### Minimum direct gap among crystals of space group Cm that contain sulfur

Which of 10 crystals of space group Cm that contain sulfur has a minimum direct gap of 2.9 eV, within a tolerance of 0.1 eV? To answer this, the minimum direct gap is computed for each candidate in turn with PBE0@PBE in GPAW. The atomic positions and cell shapes were taken from earlier relaxations carried out with PBEsol. The candidates and their known values of the mean atomic mass are presented in the following table.

| candidate | mean atomic mass (u) |
|---|---|
| Cd4Se3S | 89.8 |
| Mg3Zn3Se2S4 | 46.3 |
| HgPb5Te5S | 158.9 |
| Mg2ZnHgS4 | 55.4 |
| Mg2Zn2Te3S | 74.3 |
| Mg3Cd3Se2S4 | 58.0 |
| Nb2B2SO7 | 29.3 |
| CdZnS2 | 60.5 |
| Mg3Hg3Se2S4 | 80.1 |
| Zn2SeS | 60.4 |

Prior results for crystals of space group Cm that contain sulfur suggest that the minimum direct gap is mostly smaller where the mean atomic mass is higher, and the search makes use of this relation.

1. Starting with Zn2SeS, the calculated minimum direct gap amounts to 3.5 eV.
2. The value lies above the target. The next candidate is therefore Cd4Se3S, with a higher mean atomic mass of 89.8 u, and its calculation yields 2.2 eV.
3. A linear estimate from the last two results puts the target near a mean atomic mass of 74.0 u. Of the candidates still available, Mg2Zn2Te3S, at 74.3 u, is closest, and its calculation yields 2.6 eV.
4. A straight line through the last two results places the target at a mean atomic mass of about 62.7 u. Among the remaining candidates, CdZnS2 comes nearest, with 60.5 u, and gives 3.3 eV.

The search ended without a match. The results obtained and the rule that guided the search indicate that the sought crystal would have a mean atomic mass between 60.5 u and 74.3 u, yet none of the remaining candidates falls within that range. The closest result was that of Mg2Zn2Te3S, at 2.6 eV.